Shear modulus as a selection criterion for crystals that contain magnesium

A crystal is sought among 14 crystals that contain magnesium whose shear modulus lies within 2 GPa of 12 GPa. The candidates are calculated in turn with SevenNet-l3i5, run in SevenNet.

Earlier calculations give the following values of formation energy for the candidates.

```
candidate,formation energy (eV/atom)
MgZnIn4O8 (F-43m),-1.70
Mg4ZnSnO6 (P2/m),-2.03
La2MgSiO6 (P4/mmm),-3.01
MgZnCd2O4 (Amm2),-1.49
Mg4ZrGeO8 (C2/m),-2.58
MgSnO3 (R32),-2.06
MgZnHg3Te5 (Cm),-0.37
LaMg7 (P4/mmm),-0.02
Mg4SiGeO8 (P3m1),-2.52
MgZn2Cd2Te5 (Imm2),-0.55
Mg2SiGeO6 (Cm),-2.44
Li3Mg2In2Ni (P-4m2),-0.24
Mg2GaAgS4 (Pmn2_1),-0.97
Sr4MgCdSi4O14 (P-4),-2.84
```

For crystals that contain magnesium, earlier results suggest that a higher formation energy usually comes with a lower shear modulus, so the choice follows that trend.

1. The first candidate is MgZnIn4O8. Its shear modulus comes out as 56 GPa.
2. A candidate with a higher formation energy should bring the value down. The next one is LaMg7, whose formation energy is -0.02 eV/atom, and it gives 11 GPa.

This matches the target of 12 GPa within the tolerance. The crystal sought has been found.